## Finding the strain along [001] under uniaxial stress that gives SiC (zinc blende) a chosen mean nearest-neighbour distance

At what strain along [001] under uniaxial stress does the mean nearest-neighbour distance of SiC (zinc blende) come to 1.8928 Å, give or take 0.0005 Å? This search answers the question with PBEsol calculations run in Quantum ESPRESSO. Runs are available at -1, 0, +1 and +2 % and at no other settings.

The search opens with a run at 0 %, which gives 1.8862 Å.

The value obtained so far is too low. Since stretching a crystal usually moves its atoms apart, the next run uses +1 %, which gives 1.8894 Å.

Drawing a straight line through the last two points puts the target near +2.1 %. We run the closest available setting, +2 %, and obtain 1.8927 Å.

This is within the tolerance, so the search is complete.